Finding a crystal with a wanted minimum optical phonon frequency among crystals that contain silicon

This part looks for a crystal among 16 crystals that contain silicon whose minimum optical phonon frequency is 105.89 cm⁻¹, with a tolerance of 6.00 cm⁻¹. Candidates are calculated one after the other with GFN1-xTB, using tblite 0.8.0.

For every candidate, the mean atomic mass is already available, as shown below.

```
candidate          mean atomic mass (u)
Si3Sn7 (R3m)                         92
Si5Ge4SnC2 (Cm)                      48
HfSi5N8 (R-3m)                       31
Si3SnC4 (P3m1)                       31
HfSi5Ge2C4 (Pmm2)                    43
Si3Ge3Sn2 (P3m1)                     67
Si7GeSn2 (Imm2)                      51
Si4SnC5 (I-4)                        29
Si2SnN4 (Imma)                       33
Si5SnN8 (Pm)                         27
Si3Sn (Pm)                           51
Si5SnC6 (P3m1)                       28
CoSi (P2_13)                         44
TiSi3C4 (P3m1)                       23
Si3GeSn2 (I-4m2)                     66
Si5Ge2Pb (R3m)                       62
```

Earlier results for crystals that contain silicon show that those with a higher mean atomic mass mostly have a lower value of the minimum optical phonon frequency. This was used to guide the choice of candidates. Si3GeSn2 is calculated first, with a result of 28.46 cm⁻¹. The result lies below the target, so HfSi5Ge2C4 is tried next, as its mean atomic mass is lower (43 u). It gives 56.35 cm⁻¹. This is too low, so the next candidate has a lower mean atomic mass: Si5SnN8, with 27 u. It gives 94.14 cm⁻¹. The value is too low. The next choice is therefore TiSi3C4, which has a lower mean atomic mass of 23 u, and its result is 106.03 cm⁻¹. Since this lies within the tolerance, this crystal is the one being searched for.